# Searching among crystals that contain germanium for a target bulk modulus

The aim is to find which of 15 crystals that contain germanium has a bulk modulus of 62.41 GPa within 6.00 GPa. Calculations with r2SCAN in the unnamed plane-wave code treat the candidates one after the other.

The following table collects the volume per atom of each candidate as obtained in earlier calculations.

```json
[
  {"candidate": "TiMnIrGe (F-43m)", "volume per atom (Å³)": 13.293},
  {"candidate": "GePbC2 (P3m1)", "volume per atom (Å³)": 15.024},
  {"candidate": "W2SiGe3 (Amm2)", "volume per atom (Å³)": 14.643},
  {"candidate": "GeSnO4 (Cmmm)", "volume per atom (Å³)": 10.668},
  {"candidate": "TiTaSi2Ge2 (F222)", "volume per atom (Å³)": 15.054},
  {"candidate": "ZnGeN2 (R3m)", "volume per atom (Å³)": 11.531},
  {"candidate": "Si2GeSn (P4/mmm)", "volume per atom (Å³)": 20.083},
  {"candidate": "TiTaGe2 (R-3m)", "volume per atom (Å³)": 17.549},
  {"candidate": "RuSiGe (P4/nmm)", "volume per atom (Å³)": 15.137},
  {"candidate": "Ge11Pb (P3m1)", "volume per atom (Å³)": 24.209},
  {"candidate": "MgGeO3 (R-3)", "volume per atom (Å³)": 9.695},
  {"candidate": "WSiGe (P4/nmm)", "volume per atom (Å³)": 14.240},
  {"candidate": "Si5Ge (P3m1)", "volume per atom (Å³)": 20.538},
  {"candidate": "V6GeSn (Pm-3)", "volume per atom (Å³)": 14.157},
  {"candidate": "CaGeO3 (cubic perovskite)", "volume per atom (Å³)": 10.402}
]
```

The choice of candidates follows a trend seen in earlier results for crystals that contain germanium. In these, a larger volume per atom usually comes with a lower bulk modulus.

The search begins with W2SiGe3, which yields 200.14 GPa. This is too high, so we turn to a crystal with a larger volume per atom: Ge11Pb, with a volume per atom of 24.209 Å³, gives 63.76 GPa. The value matches the target of 62.41 GPa within the tolerance, so this crystal ends the search after two runs.